# Selecting from crystals that contain phosphorus by density of states near the Fermi level

The search covers 11 crystals that contain phosphorus and looks for a density of states near the Fermi level of 0.324 states/eV per atom ± 0.020 states/eV per atom. Each candidate gets its own PBE calculation in GPAW 26.7.0. The geometries are those relaxed beforehand with PBE+D3(BJ).

The mean atomic mass of each candidate, known beforehand, appears below.

```json
[
  {"candidate": "CaNiPI", "structure": "R3m", "mean atomic mass (u)": 64.16},
  {"candidate": "VInP2Br2", "structure": "P-6m2", "mean atomic mass (u)": 64.59},
  {"candidate": "WMoP2Br2", "structure": "P-6m2", "mean atomic mass (u)": 83.59},
  {"candidate": "ScNbP2Cl2", "structure": "P-6m2", "mean atomic mass (u)": 45.12},
  {"candidate": "Hg2PCl", "structure": "P3m1", "mean atomic mass (u)": 116.90},
  {"candidate": "MoPF", "structure": "P-6m2", "mean atomic mass (u)": 48.64},
  {"candidate": "WMoP2Cl2", "structure": "P-6m2", "mean atomic mass (u)": 68.77},
  {"candidate": "WMoP2I2", "structure": "P-6m2", "mean atomic mass (u)": 99.26},
  {"candidate": "Ti2As3P2I3", "structure": "Cm", "mean atomic mass (u)": 76.31},
  {"candidate": "NbInP2I2", "structure": "P2/m", "mean atomic mass (u)": 87.25},
  {"candidate": "MgMnPCl", "structure": "R3m", "mean atomic mass (u)": 36.42}
]
```

The choice follows a trend seen in earlier results for crystals that contain phosphorus. Those with a higher mean atomic mass mostly have a lower density of states near the Fermi level.

We start with CaNiPI. Its density of states near the Fermi level comes out as 0.812 states/eV per atom.

Since the value is too high, we choose Hg2PCl, whose mean atomic mass is higher at 116.90 u. Its result is 0.161 states/eV per atom.

A linear estimate points to a mean atomic mass of roughly 103.69 u. The closest remaining candidate is WMoP2I2, with 99.26 u. It yields 0.660 states/eV per atom.

No candidate is left to try in the range that matters. The rule guiding the search, together with the results so far, puts the mean atomic mass of the wanted crystal between 99.26 u and 116.90 u. The closest value so far is 0.161 states/eV per atom, for Hg2PCl. The search ends here.